Question: which of 12 point defects in crystals that contain silicon has a substitution energy of 0.83 eV, within 0.09 eV? The substitution energy is calculated with r2SCAN in GPAW 26.7.0, one candidate at a time.

The table lists the change in volume per atom of each candidate, as known from earlier calculations.

```json
[
  {"candidate": "Si3Ge3N8", "crystal structure": "R3", "defect": "O-doped, cell of 28 atoms", "change in volume (%)": 1.74},
  {"candidate": "SiGe9", "crystal structure": "I-4", "defect": "Sn-doped, cell of 40 atoms", "change in volume (%)": 1.49},
  {"candidate": "Si7Ge2C3", "crystal structure": "Cm", "defect": "As-doped, cell of 36 atoms", "change in volume (%)": 0.18},
  {"candidate": "SiGe7", "crystal structure": "Amm2", "defect": "Al-doped, cell of 32 atoms", "change in volume (%)": 0.14},
  {"candidate": "WMoSi4", "crystal structure": "P2", "defect": "Ga-doped, cell of 36 atoms", "change in volume (%)": 0.54},
  {"candidate": "Si4Ge", "crystal structure": "Cm", "defect": "Mg-doped, cell of 30 atoms", "change in volume (%)": 1.84},
  {"candidate": "Si5Ge2C", "crystal structure": "I-4", "defect": "Mg-doped, cell of 32 atoms", "change in volume (%)": 1.80},
  {"candidate": "Ru4Si3Ge", "crystal structure": "R3", "defect": "Al-doped, cell of 32 atoms", "change in volume (%)": -0.29},
  {"candidate": "Si3Ge5", "crystal structure": "P3m1", "defect": "As-doped, cell of 32 atoms", "change in volume (%)": 0.40},
  {"candidate": "Si5Ge7", "crystal structure": "R3", "defect": "Al-doped, cell of 24 atoms", "change in volume (%)": 0.99},
  {"candidate": "SiSn", "crystal structure": "zinc blende", "defect": "Sb-doped, cell of 32 atoms", "change in volume (%)": 0.57},
  {"candidate": "SiGe", "crystal structure": "R-3m", "defect": "P-doped, cell of 32 atoms", "change in volume (%)": -0.76}
]
```

Among point defects in crystals that contain silicon, those whose change in volume per atom is larger have mostly shown a higher substitution energy in earlier results. The search uses this as a guide.

The first candidate, As-doped Si7Ge2C3, gives −0.02 eV. The result is too low. Next comes Al-doped Si5Ge7, whose change in volume per atom is larger (0.99 %). It gives 0.44 eV. Linear estimate: a change in volume per atom of about 1.68 %. Nearest remaining candidate O-doped Si3Ge3N8 (1.74 %), result 0.83 eV. This is the crystal that was wanted, and the search ends.